The question here is at which pressure the minimum direct gap of AlAgS2 (I-42d) reaches 2.152 eV, within 0.007 eV, and we answer it with OFR2 calculations in VASP 6.6.1. What we have to work with is a fixed set of settings, namely 0, 1, 2 and 3 GPa.

Beginning at 0 GPa, the result is 2.067 eV. An extreme setting was tried first, and its value is too low. The search therefore moves to the remaining side, starting with 1 GPa, which yields 2.113 eV.

A straight line through the last two runs reaches the target at about 1.8 GPa. The nearest setting we can use is 2 GPa, and it gives 2.157 eV. That result is within the tolerance, and the search ends.

Putting it all in one place, the table shows the runs from above in the same order as they were carried out.

\begin{tabular}{lr}
\hline
pressure (GPa) & minimum direct gap (eV) \\
\hline
0 & 2.067 \\
1 & 2.113 \\
2 & 2.157 \\
\hline
\end{tabular}